### Locating a chosen density within crystals with the zinc-blende structure that contain oxygen

Among 10 crystals with the zinc-blende structure that contain oxygen, I searched for one whose density equals 3.911 g/cm³ to within 0.400 g/cm³, using PBE calculations in VASP 6.6.1, one candidate at a time. The mean atomic mass of each candidate is already known and is listed in the following table.

| candidate | mean atomic mass (u) |
|---|---|
| NiO | 37.35 |
| GdO | 86.62 |
| CaO | 28.04 |
| SrO | 51.81 |
| IrO | 104.11 |
| AgO | 61.93 |
| AsO | 45.46 |
| MnO | 35.47 |
| OsO | 103.11 |
| MgO | 20.15 |

Among crystals with the zinc-blende structure that contain oxygen, a higher mean atomic mass has mostly gone with a higher density in earlier results, and I chose candidates accordingly.

For the first candidate, MgO, the calculation gives 2.743 g/cm³. Because this is too low, I picked CaO next, with a higher mean atomic mass (28.04 u). The calculation yields 2.569 g/cm³. Contrary to expectation, CaO ends up further from the target, a reminder that the mean atomic mass is not all that counts. I continued from this point. To raise the result, I turned to NiO, which has a higher mean atomic mass of 37.35 u. Its result is 5.503 g/cm³. The last two results, joined by a straight line, point to a mean atomic mass of about 32.30 u. Among those left, MnO is closest, at 35.47 u. It yields 4.249 g/cm³. With this result, the crystal meets the target value 3.911 g/cm³, and no further candidates were needed.